# Finding which of the films with (001) faces reach a wanted ionisation energy

The question is which of 12 films with (001) faces has an ionisation energy within 0.1 eV of 4.6 eV. Calculations with PBEsol in GPAW are made for one candidate after another.

The band gap of each candidate is known from earlier calculations. The following table lists these values.

| candidate | crystal structure | film | band gap (eV) |
|---|---|---|---|
| ZrHfO4(001) | P2_1/c | 5.4 Å | 3.57 |
| PbS(001) | rock salt | 17.7 Å | 0.86 |
| KCl(001) | rock salt | 12.5 Å | 5.04 |
| BiS2(001) | C2/m | 4.4 Å | 1.41 |
| Ge3Sn(001) | C2/m | 7.1 Å, H-capped | 0.88 |
| SnTe(001) | rock salt | 6.3 Å | 0.47 |
| SiGeO4(001) | C2 | 19.0 Å | 2.83 |
| Na3SbSe4(001) | I-43m | 14.8 Å | 1.10 |
| TaAlTeO3(001) | – | 10 Å, Te at the surface | 0.20 |
| AgAsO2(001) | C2 | 6.3 Å | 2.21 |
| SnSe(001) | rock salt | 8.9 Å | 0.17 |
| ZnP2(001) | P4_32_12 | 4.6 Å | 1.48 |

Among films with (001) faces, a larger band gap mostly goes with a higher ionisation energy, as earlier results show. The search uses this to choose the next candidate.

1. The first candidate is AgAsO2(001). Its ionisation energy comes out as 5.2 eV.
2. The result is above the target. The next candidate, BiS2(001), has a smaller band gap of 1.41 eV and gives 5.5 eV.
3. The result for BiS2(001) moved away from the target, against the rule of thumb. The band gap is therefore not all that counts. Since the result is too high, SnTe(001) is chosen next for its smaller band gap of 0.47 eV. It yields 3.9 eV.
4. A straight line through the last two results puts the target at a band gap of about 0.88 eV. Of the crystals left, Ge3Sn(001) comes nearest (0.88 eV) and gives 4.6 eV.

This crystal is therefore the one that was sought.